Locating a wanted effective electron mass among crystals of three elements

Calculations with r2SCAN+D3(BJ) in GPAW are used to search 9 crystals of three elements for one whose effective electron mass comes to 0.321 mₑ, allowing a deviation of 0.010 mₑ, with one candidate calculated at a time. The geometries were not relaxed anew here, but taken from an earlier relaxation with PBE. Previous calculations supply the band gap of all candidates considered here, which are listed in the following table.

```
candidate  structure  band gap (eV)
InP3O9            Cc           5.11
GaBP2            R3m           0.71
K6HgTe4       P6_3mc           1.67
AlGa5As6        C222           0.86
K2CuAs          Cmcm           1.39
SrCdF4        P4/mmm           4.57
GaP3O9            Cc           5.55
Na3SbS4      P-42_1c           2.30
ZnPbCl6          R-3           1.04
```

Among crystals of three elements, a larger band gap has mostly gone together with a larger effective electron mass in earlier results, which provides a guide for the search.

1. The first crystal calculated is ZnPbCl6, which gives 0.632 mₑ.
2. Since this is too high, a crystal with a smaller band gap is taken next: GaBP2, with a band gap of 0.71 eV, which gives 0.314 mₑ.

This is accordingly the crystal that the search set out to find.